This section describes a search: at which biaxial strain in the (001) plane does the volume per atom of Ba2TiSnO6 (Fm-3m) come to 13.791 Å³, within 0.020 Å³? The calculations were done with PBE, using SIESTA 5.4.2. For this question the available settings are -0.8, 0, +0.8 and +1.6 %. Intermediate values cannot be run.

We start at 0 % and obtain 13.946 Å³. The result so far is too high, and stretching a crystal usually gives it more volume. On that basis the search continues with -0.8 %, which returns 13.796 Å³. This is within the tolerance, so the search ends here.